For Ti (hcp), the pressure that gives a c-axis product of resistivity and mean free path of 9.4 ×10⁻¹⁶ Ω m², within 0.1 ×10⁻¹⁶ Ω m², is sought here with PBEsol in VASP 6.6.1. Calculations can be carried out only at the following settings: 0, 4, 8, 12 and 16 GPa.

At 0 GPa, the first run gives 9.7 ×10⁻¹⁶ Ω m². With the first run at the end of the available range and its result too high, all remaining candidates lie on one side. 8 GPa is tried next and gives 9.1 ×10⁻¹⁶ Ω m². Next, a linear estimate through the last two runs gives about 4.0 GPa, so the run is made at 4 GPa, the nearest available. It gives 9.4 ×10⁻¹⁶ Ω m². This is within the tolerance of the target, and the search ends.